# Finding the biaxial strain in the (001) plane that gives Hf4Co4Ge7 (I4/mmm) the wanted strain normal to the plane

For Hf4Co4Ge7 (I4/mmm), we search for the biaxial strain in the (001) plane that gives a strain normal to the plane of −0.509 % within 0.050 %, calculating each setting with PBE in the unnamed plane-wave code. Keep in mind that calculations are available only at -1, -0.5, +0.5 and +1 %, so the answer has to be one of these settings.

At +0.5 %, the first calculation yields −0.257 %. So far the result is too high. Recall that a crystal that is stretched in a plane usually gets thinner across it. Following that, we try +1 % next and obtain −0.501 %. This meets the target of −0.509 % within the tolerance, so no further runs are needed.